Calculations with r2SCAN+rVV10, performed in VASP for one candidate at a time, are used to find which of 13 crystals that contain caesium has an effective electron mass of 1.196 mₑ to within 0.030 mₑ. The candidates and their band gap, as known from earlier calculations, are given in the table below.

| candidate | band gap (eV) |
|---|---|
| CsCdF3 (cubic perovskite) | 4.1 |
| Cs2CaH2Cl2 (P4/mmm) | 4.2 |
| Cs2SeCl6 (Fm-3m) | 2.7 |
| Cs2TeCl6 (Fm-3m) | 2.8 |
| CsKAgSbCl6 (F-43m) | 1.5 |
| CsKLaAgCl6 (F-43m) | 3.8 |
| Cs2Al2Sb2O7 (P-3m1) | 3.9 |
| CsReO4 (I4_1/amd) | 4.6 |
| Cs2PtI6 (Fm-3m) | 0.6 |
| Cs2PtC2 (P-3m1) | 1.3 |
| CsNaTa2O6 (Amm2) | 2.8 |
| Cs2S3 (Cmc2_1) | 1.7 |
| Cs2GeCl6 (Fm-3m) | 2.5 |

Since earlier results for crystals that contain caesium show a larger effective electron mass mostly where the band gap is larger, the candidates are chosen with this in view. For Cs2PtI6, the first candidate, the effective electron mass comes out as 0.345 mₑ. This is too low, so a crystal with a larger band gap is taken next. The choice is Cs2TeCl6, with a band gap of 2.8 eV, and it gives 0.595 mₑ. The value is below the target. A larger band gap is therefore sought, and Cs2CaH2Cl2 (4.2 eV) is calculated next, giving 1.189 mₑ. This result matches the target within the tolerance, so the crystal is the one being looked for. The search required three runs.